At which thickness of a film with (11-20) faces does the ionisation energy of InSb (wurtzite) attain 5.175 eV, within a tolerance of 0.010 eV? This question is addressed by LDA calculations in VASP. The set of settings at which runs were possible comprises 4.5, 6.8, 9.1 and 11.4 Å and no others.

The search starts at 11.4 Å and returns 4.881 eV. A result that is too low at the outermost setting leaves only one direction open. The subsequent run therefore used 6.8 Å, for which the value was 5.113 eV. The last step went in the right direction but not far enough, so the next run is made further on, at 4.5 Å. It gives 5.177 eV. The value thus meets the target of 5.175 eV within the stated tolerance, and the search ends here after three runs.